This part of the data set records a search for the pressure that brings the lattice parameter a of HfGeO4 (I4_1/a) to 4.785 Å, to within 0.009 Å, using calculations with r2SCAN in GPAW 26.7.0. The settings available for runs are 0, 5, 10 and 20 GPa, and each run uses exactly one of them.

The initial run is made at 0 GPa and gives 4.861 Å. The value so far was too high, and since pressure usually shortens the lattice parameters, the search moved to 10 GPa, which gave 4.810 Å. Moving in the same direction as before, since the previous step fell short, the next run at 20 GPa yields 4.764 Å. No setting met the tolerance. 10 GPa and 20 GPa are neighbouring settings whose results lie on either side of the target of 4.785 Å, but neither comes close enough. The closer of the two is 20 GPa, with 4.764 Å, and a straight line between the two results reaches the target at about 15.4 GPa.